Finding the pressure that gives MgZnTe2 (R3m) the wanted density

Which pressure gives MgZnTe2 (R3m) a density of 4.67 g/cm³, within 0.01 g/cm³? Calculations with PET-MAD-S 1.6 in UPET settle this. We can run the calculations only at 0, 0.5, 1 and 1.5 GPa.

Starting at 0 GPa, we obtain 4.62 g/cm³. So far the result is too low. We know that pressure raises the density, so the next run uses 1 GPa and gives 4.73 g/cm³. Fitting a straight line to the last two runs puts the target near 0.45 GPa. We take 0.5 GPa, the closest setting, which yields 4.67 g/cm³. With this result inside the tolerance, the search is complete.

All runs from this page appear in the following table in the order in which they were made.

```
pressure (GPa)  density (g/cm³)
0                          4.62
1                          4.73
0.5                        4.67
```